Which pressure gives AlIn2AsP2 (P3m1) a volume per atom of 23.71 Å³, within 0.09 Å³? This is found by calculation, with r2SCAN in GPAW. The choice is restricted to 0, 1.5, 3 and 6 GPa.

Starting at 0 GPa, the value comes out at 24.70 Å³. 3 GPa is tried next because the value so far is too high and pressure lowers the volume per atom. The result is 23.76 Å³. 3 GPa is the answer, with 23.76 Å³. In total the search used two runs.